Calculations with PBE in VASP are used to find out at which biaxial strain in the (001) plane the density of states near the Fermi level of FeCoNiPt (Pmmm) equals 0.704 states/eV per atom, to within 0.003 states/eV per atom. Only the settings -2, -1, 0, +1 and +2 % can be computed.

The first run, at 0 %, gives 0.714 states/eV per atom. This is above the target, and a single run does not show which way to move, so a second run is made at +1 %. It gives 0.735 states/eV per atom.

That step was in the wrong direction, so the next run is placed on the opposite side, at -2 %. It gives 0.682 states/eV per atom. The last two results define a straight line that reaches the target at about -0.8 %. Since the closest setting available is -1 %, the next run uses it and gives 0.698 states/eV per atom. No available setting meets the tolerance. The neighbouring settings -1 % and 0 % give results on either side of 0.704 states/eV per atom, and of the two, -1 % comes closest with 0.698 states/eV per atom. Interpolating linearly between them places the target near -0.6 %.

Each run mentioned above is summarised in the table that follows, in the order it was made.

```
strain (%)  DOS within 0.2 eV of the Fermi level (states/eV per atom)
0                                                               0.714
1                                                               0.735
-2                                                              0.682
-1                                                              0.698
```